Using UPET 0.3.1 with PET-OMat-S, we go through 15 crystals of space group Pm, one at a time, to find a shear modulus of 24.32 GPa within 3.00 GPa. From earlier calculations we already know the volume per atom of each candidate:

```
candidate    volume per atom (Å³)
Zr4AsP7                      17.2
Al4Ni3Pt                     13.0
ScZnAlSnN4                   13.2
Fe4CoNi                      11.4
CoNiRu6Si4                   12.7
Zr5HfC2N4                    12.4
Hf2NiPtSi4                   15.0
AlIn7Sb2As6                  30.5
In4SbAsP2                    29.7
CoPt3Si4                     14.4
Si3Ge2PbC2                   17.0
Ni3Pt3SiGe2                  13.8
Ta5Nb2WC6                    12.4
Co2PdIrGe4                   14.9
Co3Ni5Si3Ge                  11.1
```

For crystals of space group Pm, earlier results suggest a simple guide: a larger volume per atom usually comes with a lower shear modulus.

1. The first candidate is Zr5HfC2N4, with a shear modulus of 146.47 GPa.
2. Since the result is above the target, we pick a crystal with a larger volume per atom, namely AlIn7Sb2As6 (30.5 Å³). It gives 24.04 GPa.

This is close enough, so the search ends with this crystal after two runs.